Searching among films that contain silicon for a particular ionisation energy

Using WC in GPAW, I searched 11 films that contain silicon for an ionisation energy of 3.653 eV, within 0.100 eV, one calculation at a time. All structures were first relaxed with r2SCAN, and the calculations start from those.

Before choosing, it helps to look at the band gap of the candidates, which earlier calculations have already supplied. The table below gathers them.

| candidate | crystal structure | film | band gap (eV) |
|---|---|---|---|
| SiO2(0001) | P3_221 | 5.5 Å | 3.8 |
| HfSiC2(11-20) | P3m1 | 5.0 Å | 0.4 |
| LiSi2N3(110) | Cmc2_1 | 13.8 Å | 3.7 |
| SnSiO4(010) | P2_12_12 | 7.4 Å | 1.6 |
| Mg2Si(110) | antifluorite | 9.0 Å | 0.5 |
| TiSiO4(010) | Pmc2_1 | 15.3 Å | 3.1 |
| Si3GeSn2(11-20) | P3m1 | 6.1 Å, H-capped | 1.4 |
| SiC(10-10) | wurtzite | 10.7 Å, H-capped | 2.6 |
| BeSiAs2(110) | I-42d | 7.5 Å | 0.5 |
| CdSiTeC(11-20) | R3m | 3.9 Å | 1.4 |
| SiGe(010) | Cm | 3.9 Å, H-capped | 2.1 |

For films that contain silicon, earlier results show a clear tendency: a larger band gap mostly comes with a higher ionisation energy. I let this guide the choice.

I began with SnSiO4(010) and got 6.845 eV. That is too high, so next comes a crystal with a smaller band gap: HfSiC2(11-20), with 0.4 eV. It gives 3.688 eV. That value is what I was looking for, so the search ends with this crystal.